Finding the biaxial strain in the (0001) plane that gives Al3AsP2 (P3m1) a chosen minimum direct gap

PBE calculations in VASP are used to find the biaxial strain in the (0001) plane at which the minimum direct gap of Al3AsP2 (P3m1) equals 2.13 eV to within 0.02 eV. Runs are available at 0, +0.8, +1.6 and +2.4 % and at no other settings.

At +2.4 %, the starting point, the calculation yields 2.01 eV.

With the starting setting at the edge of what is available and its result below the target, the search can only proceed in one direction. It moves to +1.6 %, where the calculation returns 2.14 eV. The result is close enough to the target of 2.13 eV, and no further runs are needed.